At which thickness of a film with (111) faces does Pt (fcc) have a surface energy of 1.634 J/m²? We accept a deviation of 0.004 J/m². The calculations use PET-OMAD-S in UPET. You can run the calculation at 4.6, 6.9, 9.2 and 11.5 Å, but at no other setting.

The first run is at 11.5 Å. It gives 1.593 J/m².

The first setting was at the edge of the range. Its result is too low. The remaining settings all lie on one side of it. Next comes 6.9 Å, which gives 1.634 J/m².

This is close enough to 1.634 J/m². We stop after two runs.